The task is to find, among 13 crystals that contain bismuth, a crystal whose formation energy is −1.36 eV/atom, to within 0.07 eV/atom. Each candidate is calculated in turn with MACE-MPA-0 in MACE. The table below lists the volume per atom of each candidate, taken from earlier calculations.

\begin{tabular}{lr}
\hline
candidate & volume per atom (Å³) \\
\hline
NaBiO3 (R-3) & 15.04 \\
Ge2BiSb3Se8 (C222) & 27.06 \\
Cs4Bi2AsCl3 (Cm) & 49.09 \\
AlBiO4 (P3\_221) & 16.17 \\
LiSn2BiO6 (R3) & 12.97 \\
LiBiO3 (R-3) & 13.01 \\
TaPb2BiO6 (Pmm2) & 17.74 \\
CuPdSnBi (P3m1) & 21.28 \\
Ga3Bi2P (I-4m2) & 28.37 \\
K3Li3Bi2 (P-6m2) & 34.67 \\
CuAuSn6Bi2 (C2) & 26.59 \\
Li8Ag4Bi3Sb (P-43m) & 19.42 \\
GaBi (CsCl type) & 25.56 \\
\hline
\end{tabular}

Since earlier results for crystals that contain bismuth show that a larger volume per atom mostly goes with a higher formation energy, we can use the volume per atom to guide the choice. We begin with CuPdSnBi. Its formation energy comes out as −0.19 eV/atom. Too high. LiSn2BiO6, with a smaller volume per atom of 12.97 Å³, comes next. It yields −1.70 eV/atom. A straight line through the last two results puts the target at a volume per atom of about 14.84 Å³. Of the remaining candidates, NaBiO3 comes nearest, with 15.04 Å³, and gives −1.33 eV/atom. Since the result lies within the tolerance of the target, this is the crystal we were searching for.